Goal: a minimum optical phonon frequency of 40 cm⁻¹, within 3 cm⁻¹, among 11 crystals that contain zinc. The minimum optical phonon frequency comes from PBEsol calculations in VASP, one candidate at a time. The following table shows the bulk modulus of the candidates, as obtained in earlier calculations.

| candidate | bulk modulus (GPa) |
|---|---|
| NbZn (P4/mmm) | 161.51 |
| ZnCdHgS3 (Imm2) | 66.04 |
| ZnGeP2 (I-42d) | 83.19 |
| LuZnAgP2 (P3m1) | 98.28 |
| Zn2GaIn3O8 (R-3m) | 155.34 |
| MgZnHg2Se4 (Pmm2) | 53.26 |
| Hf3Zn (Pmm2) | 106.83 |
| ZnAlAsS (R3m) | 72.34 |
| ZnBeTe2 (Pmc2_1) | 55.06 |
| Mg2Zn3Se2S3 (R3m) | 63.47 |
| ZnBeTe2 (P3m1) | 54.24 |

For crystals that contain zinc, those whose bulk modulus is higher have mostly had a minimum optical phonon frequency that is higher as well, according to earlier results. That guides which candidate comes next.

1. First candidate: NbZn, with a minimum optical phonon frequency of 180 cm⁻¹.
2. That is too high, so the next candidate should have a lower bulk modulus: MgZnHg2Se4, with 53.26 GPa. It gives 17 cm⁻¹.
3. A straight line through the last two results puts the target at a bulk modulus of about 68.53 GPa. Of those left, ZnCdHgS3 comes nearest (66.04 GPa). It gives 30 cm⁻¹.
4. The last two results, on a straight line, call for a bulk modulus near 75.87 GPa. ZnAlAsS comes closest with 72.34 GPa and gives 69 cm⁻¹.

Summary after four runs: the search found no crystal. With 40 cm⁻¹ as the target, the search rule and the results in hand place the wanted bulk modulus between 66.04 GPa and 72.34 GPa, and no remaining candidate has a value there. The closest result was 30 cm⁻¹, for ZnCdHgS3.